The question was at which strain along [0001] under uniaxial stress the density of Cd4TeSeS2 (P3m1) comes to 5.454 g/cm³, within 0.006 g/cm³. We answered it with Stillinger-Weber calculations in LAMMPS 22 Jul 2025. Only the settings -3, -2, -1 and 0 % can be computed.

We started at −1 % and obtained 5.441 g/cm³. So far the result is too low. It is known that stretching a crystal usually lowers its density. The search therefore moves to −3 %. There the value is 5.497 g/cm³. Because the target lies between the results for −3 % and −1 %, we chose −2 % in between. This run gave 5.469 g/cm³. No available setting meets the tolerance. The results for −2 % and −1 %, two adjacent settings, lie on either side of 5.454 g/cm³. The better of these is −1 %, giving 5.441 g/cm³. Interpolating linearly between them, the target would be reached at about −1.5 %.